Which pressure brings Y2HfGeO7 (Cm) to the desired volume per atom

The task was to determine the pressure that brings the volume per atom of Y2HfGeO7 (Cm) to 12.16 Å³ within 0.04 Å³. I used PET-MAD-S 1.6 in UPET 0.3.1 for this. Only the settings 0, 2.5, 5, 7.5 and 10 GPa can be run, and no values in between.

The calculation at 10 GPa, the first of the series, gave 11.55 Å³. It is known that pressure lowers the volume per atom. As the value was too low, the next run used 5 GPa, and the result was 11.95 Å³. The last two runs, joined by a straight line, suggest about 2.4 GPa. At 2.5 GPa, the nearest setting available, the result was 12.17 Å³. With this result the target is met within the tolerance, after three runs.